Search among crystals of space group P1 for a specified Debye temperature

Among 10 crystals of space group P1, a crystal with a Debye temperature of 387.8 K (tolerance 10.0 K) is sought. Candidates are calculated one after the other with MACE-MPA-0 using MACE. For each candidate, the mean nearest-neighbour distance from earlier calculations is given in the table below.

| candidate | mean nearest-neighbour distance (Å) |
|---|---|
| Ta3NbV2N3 | 2.0735 |
| HfW3Se8 | 2.5271 |
| Si3CO8 | 1.5313 |
| LuScSiGeO7 | 1.7751 |
| Ru2Os2GeSn3 | 2.5592 |
| MgZnCd2Te2Se2 | 2.6169 |
| Ga6In2SbAsP6 | 2.4268 |
| SiGeSnO6 | 1.7134 |
| ScAlGa2O6 | 1.8728 |
| Zn4AsPH2O10 | 1.5730 |

The choice is guided by earlier results for crystals of space group P1, in which the Debye temperature is mostly lower where the mean nearest-neighbour distance is larger. The first crystal calculated is MgZnCd2Te2Se2, with a Debye temperature of 190.4 K. Too low a value calls for a smaller mean nearest-neighbour distance, and LuScSiGeO7, with 1.7751 Å, is calculated next, yielding 486.9 K. A straight line through the last two results puts the target at a mean nearest-neighbour distance of about 2.0565 Å. Of the candidates left, Ta3NbV2N3 comes nearest, at 2.0735 Å. It gives 423.2 K. The value exceeds the target. Next, HfW3Se8 is chosen for its larger mean nearest-neighbour distance (2.5271 Å), and 247.6 K is obtained. The value falls short of the target. Next, Ga6In2SbAsP6 is chosen for its smaller mean nearest-neighbour distance (2.4268 Å), and 322.5 K is obtained. On the basis of the results obtained and the rule by which the search was guided, the wanted crystal is expected to have a mean nearest-neighbour distance between 2.0735 Å and 2.4268 Å. No untried candidate falls within this range, and the search is therefore closed without a match. The closest result, 423.2 K, was obtained for Ta3NbV2N3.